**Share of W replaced by Mo needed for a chosen density in WS3 (P4/ncc)**

The aim here is to find the share of W replaced by Mo at which WS3 (P4/ncc) has a density of 4.135 g/cm³, give or take 0.070 g/cm³. Each run uses r2SCAN+D3(BJ) in VASP. Runs can be done only at 0, 25, 50, 75 and 100 %, and at no other settings.

First up is 25 %, giving 4.498 g/cm³.

Since the result is above the target and one run cannot show the way, the next run is at 0 %. It comes out at 4.862 g/cm³.

Using a straight line through the two latest runs, the estimate is about 50 %. The nearest setting available is 50 %. Result: 4.131 g/cm³.

Close enough to 4.135 g/cm³, so no further runs are needed.